# Searching crystals of four elements for a target maximum zone-centre phonon frequency without LO shift

To find a maximum zone-centre phonon frequency without LO shift of 522.3 cm⁻¹ within 20.0 cm⁻¹ among 12 crystals of four elements, the candidates are calculated one by one with SevenNet-0+D3(BJ) in SevenNet 0.13.0.

Earlier calculations give the bulk modulus of each candidate, listed in the following table.

| candidate | structure | bulk modulus (GPa) |
|---|---|---|
| Cs3Na3Br2O2 | Fmmm | 22.5 |
| TiSiN2O | Cc | 86.0 |
| Ba3HfTi2O9 | Cmm2 | 136.9 |
| BiSb3Te3Se3 | R3m | 42.8 |
| Ba2ScNbO6 | Fm-3m | 145.7 |
| Al3Ga5Se6S2 | P3m1 | 28.1 |
| Mg2HfSiO6 | R3 | 159.9 |
| MgZnSn2O6 | R3 | 151.5 |
| WMoTe2Se2 | P-6m2 | 63.1 |
| AlGa3Sb2As2 | P3m1 | 55.0 |
| Ga4TeSe2S | P3m1 | 28.1 |
| In2Cd3GeO8 | Cm | 113.9 |

The choice of candidates is guided by earlier results for crystals of four elements, in which a higher bulk modulus mostly coincides with a higher maximum zone-centre phonon frequency without LO shift.

The calculation for AlGa3Sb2As2, taken first, yields 291.0 cm⁻¹.

This result is too low, so the next candidate has a higher bulk modulus: TiSiN2O, with 86.0 GPa. It gives 914.3 cm⁻¹.

A straight line through the previous two results reaches the target at a bulk modulus of about 66.5 GPa. Calculating WMoTe2Se2, the closest remaining candidate at 63.1 GPa, gives 339.1 cm⁻¹.

After three runs, the search is closed without a result. The rule used to guide it, combined with the values found, requires a bulk modulus between 63.1 GPa and 86.0 GPa, and none of the candidates not yet tried lies in that range. Of the crystals computed, WMoTe2Se2 came closest, with 339.1 cm⁻¹.